For TiSiO4 (F-43m), the biaxial strain in the (001) plane is sought at which the mean nearest-neighbour distance equals 1.667 Å to within 0.001 Å. The calculations use MACE-MPA-0 in MACE 0.3.16. Calculations are possible at -1.5, 0, +1.5 and +3 % and at no other settings.

The initial run at 0 % gives a value of 1.659 Å.
As stretching a crystal usually moves its atoms apart, and the present result is too low, the setting +1.5 % lies on the appropriate side. Its run gives 1.663 Å.
By a linear estimate from the last two runs, the target lies near +3.0 %. The closest available setting, +3 %, gives 1.668 Å.
The target is 1.667 Å, and this result falls within the tolerance. The search ends after three runs.